This search looks for the pressure at which the mean nearest-neighbour distance of KHf2AsO6 (Amm2) comes to 2.027 Å, within 0.001 Å, using PET-MAD-S 1.6+D3(BJ) in UPET. The available runs cover 0, 3, 6 and 9 GPa and no other settings.

The search begins at 0 GPa, with a result of 2.043 Å. Because pressure usually brings the atoms closer together, a result that is too high points to 3 GPa as the next setting. That run gives 2.035 Å. A straight line through the two latest results meets the target near 6.0 GPa, so the next run uses 6 GPa and returns 2.027 Å. This value falls within the tolerance, and the search concludes.